At which thickness of a film with (100) faces does the electron affinity of BaAl2Te4 (I422) come to 3.673 eV, within 0.030 eV? Calculations with PBE+D4 in VASP 6.6.1 answer this. The crystal structures were relaxed beforehand with PBEsol, a different method from the one used for these values. For this exercise, the available settings are limited to 4.2, 8.5, 12.7 and 16.9 Å.

The first run, at 12.7 Å, gives 3.564 eV. The value is too low. One run alone does not tell the direction, so we try 8.5 Å next and get 3.391 eV. That moved away from the target. Turning to the other side, a run at 16.9 Å gives 3.670 eV. That is close enough to 3.673 eV to lie within the tolerance, so the search stops after three runs.